Locating a target mean nearest-neighbour distance for Si3N4 (I-43d) by varying the pressure

We seek the pressure at which Si3N4 (I-43d) attains a mean nearest-neighbour distance of 1.7324 Å, within 0.0010 Å, using PBEsol calculations in VASP 6.6.1. Calculations are, however, available only at 0, 4, 8, 12 and 16 GPa, so the answer must be drawn from these settings alone.

The calculation at 0 GPa returns 1.7477 Å. 8 GPa is the setting taken next. The reasoning is straightforward: the value is at present too high, and pressure usually brings the atoms closer together. At 8 GPa the calculation gives 1.7319 Å. As this is within the tolerance of the target, the search is complete, having required two runs in all.